## Finding the biaxial strain in the (0001) plane that gives TiSi3C4 (P3m1) a target volume per atom

The task is to find the biaxial strain in the (0001) plane at which TiSi3C4 (P3m1) has a volume per atom of 11.21 Å³, to within 0.02 Å³. The calculations use PBEsol in ABINIT 10.8.3. Keep in mind that runs are possible only at -0.8, 0, +0.8 and +1.6 %.

The starting run at 0 % comes out at 10.94 Å³. So far the result is too low. We know that stretching a crystal usually gives it more volume, and this tells us which side to move to. The next setting is +1.6 %, and it gives 11.22 Å³. This matches the target of 11.21 Å³ within the tolerance, so the search stops after two runs.